### Matching a target density of states near the Fermi level within a set of crystals of space group P4/mmm

Among 10 crystals of space group P4/mmm, the goal is a density of states near the Fermi level of 1.37 states/eV per atom, within 0.05 states/eV per atom. Candidates are calculated individually with WC using SIESTA 5.4.2. All structures used here come from an earlier relaxation with PBEsol. The table below lists the mean atomic mass of each candidate, which is known in advance.

| candidate | mean atomic mass (u) |
|---|---|
| MnNi6Pt | 75.3 |
| NiCu2Ru | 71.7 |
| Sr2TiFeO6 | 37.5 |
| Ni6PdPt | 81.7 |
| Ta2RuW | 161.7 |
| Ca2TiFeO6 | 28.0 |
| Ba2TiFeO6 | 47.4 |
| SrZrTi2O6 | 37.1 |
| MnFe3Pt2 | 102.1 |
| La2AlFeO6 | 45.7 |

Among crystals of space group P4/mmm, the earlier results show a trend: a higher mean atomic mass mostly comes with a higher density of states near the Fermi level. This tells us where to look.

First up is Ni6PdPt, and its density of states near the Fermi level is 1.56 states/eV per atom. This is too high. Going to a lower mean atomic mass leads to NiCu2Ru, at 71.7 u, which gives 1.36 states/eV per atom. This crystal matches the target within tolerance, which ends the search.